# Finding the biaxial strain in the (110) plane that gives BeS (zinc blende) a chosen in-plane stress

Using VASP with r2SCAN, we search for the biaxial strain in the (110) plane giving BeS (zinc blende) an in-plane stress of 3.36 GPa, within 0.30 GPa. Only the settings -1.5, -0.75, +0.75 and +1.5 % are available for runs.

At -1.5 %, the first result is -3.50 GPa. It is known that more stretching needs more tensile stress. As the current value is too low, the search moves to +0.75 % and obtains 1.66 GPa.

A straight line through the last two runs reaches the target at about +1.49 %. The nearest available setting is +1.5 %, which gives 3.24 GPa. This lies within the tolerance of the target, so the search ends after three runs.